Calculations with r2SCAN, carried out in VASP 6.6.1, were used to determine the biaxial strain in the (10-10) plane at which the density of Mg (hcp) equals 1.84 g/cm³ within 0.01 g/cm³. Calculations are available only at the following settings: -1.5, 0, +1.5 and +3 %.

At 0 %, the initial calculation yields 1.80 g/cm³.

As stretching a crystal usually lowers its density, and the value obtained so far was too low, the search continued with −1.5 %. The result was 1.84 g/cm³. As the result falls within the tolerance, the search is complete.